The aim is to find the share of S replaced by I at which CdS (zinc blende) has a lattice parameter a of 5.878 Å, within 0.005 Å. Method: PBEsol in the unnamed code. The search is limited to 0, 3.7, 6.25 and 12.5 %, as runs at other settings are not possible.

First run: 0 %, result 5.824 Å.

Starting at the extreme setting left a value that is too low. Every remaining setting lies on one side. The next run uses 6.25 % and gives 5.891 Å.

The target sits between the runs at 0 % and 6.25 %, so the next run is at 3.7 %, with 5.864 Å.

Between 3.7 % and 6.25 % the result crosses 5.878 Å, yet neither setting lands within the tolerance. No setting in between is available. The nearest result is 5.891 Å, from 6.25 %. Interpolating linearly gives about 5.0 %.